To find the pressure that brings the band gap of ZnSnO2 (Pmm2) to 2.565 eV within 0.040 eV, runs with PBE0@PBE in GPAW are made at several settings. The crystal structures had been relaxed with PBE+D3(BJ) before these calculations. Runs could be performed at 0, 2, 4 and 6 GPa and at no other settings.

The search begins at 6 GPa, which gives 1.903 eV.

With the first run placed at the extreme end of the range and its result too low, the search could only move in one direction. 4 GPa was therefore tried next, giving 2.254 eV.

By a linear estimate from the last two runs, the target lies at about 2.2 GPa. At 2 GPa, the nearest setting available, the value is 2.592 eV.

Since this is within the tolerance of the target value, the search was complete after three runs.